## Finding a crystal with a given volume per atom among crystals that contain lead

Which crystal has a volume per atom of 24.2 Å³, within 0.6 Å³? There are 13 crystals that contain lead to choose from. We calculate the volume per atom for one at a time, with PBEsol in SIESTA. The mean atomic mass is known in advance for each crystal. Here are the values.

| candidate | mean atomic mass (u) |
|---|---|
| Ge4PbTe2Se3 (R3m) | 99 |
| SrCu2PbSe4 (Ama2) | 92 |
| Li2TlPb (Heusler) | 106 |
| Zn2PbBi (Pm) | 137 |
| MgHgPb2As4 (I-4) | 117 |
| Ca2Ge3Pb3 (P-4m2) | 115 |
| CdPbTeSe (P3m1) | 132 |
| Ba3Hf2PbO9 (P4/mmm) | 75 |
| CaCuPbO4 (I4mm) | 54 |
| TiPbSO2 (P4/mmm) | 64 |
| SnPb2TeSe2 (Imm2) | 136 |
| CdPbTe2 (R-3m) | 144 |
| PbSO3 (P2_1/m) | 57 |

Earlier results for crystals that contain lead show that those with a higher mean atomic mass mostly have a larger volume per atom. We use this to choose the next candidate.

For CdPbTeSe, the first candidate, we get 37.2 Å³. We are too high. A crystal with a lower mean atomic mass should help. Ba3Hf2PbO9 has 75 u and gives 14.9 Å³. Fit a straight line to the last two results. The target then lies at a mean atomic mass of roughly 99 u. So we take Ge4PbTe2Se3, whose mean atomic mass is 99 u. It gives 25.5 Å³. The last two results define a straight line. On it, the target falls at a mean atomic mass of about 96 u. SrCu2PbSe4 comes closest, with 92 u, and gives 24.7 Å³. With 24.7 Å³, SrCu2PbSe4 meets the target. The search is over after four runs.